### GeO2 (rutile): the pressure that gives a chosen mean nearest-neighbour distance

The question here is the pressure at which the mean nearest-neighbour distance of GeO2 (rutile) comes to 1.8667 Å, within 0.0009 Å. It is answered by calculations with PBEsol in VASP 6.6.1. Calculations can be done at 0, 4, 8 and 12 GPa and at no other setting.

The search begins at 0 GPa, with a result of 1.8854 Å.

It is known that pressure usually brings the atoms closer together. With the current value too high, the search continues at 8 GPa, which yields 1.8729 Å.

A straight line through the last two runs reaches the target at about 12.0 GPa. The nearest setting available is 12 GPa, which gives 1.8669 Å.

This agrees with 1.8667 Å to within the tolerance, and the search is complete.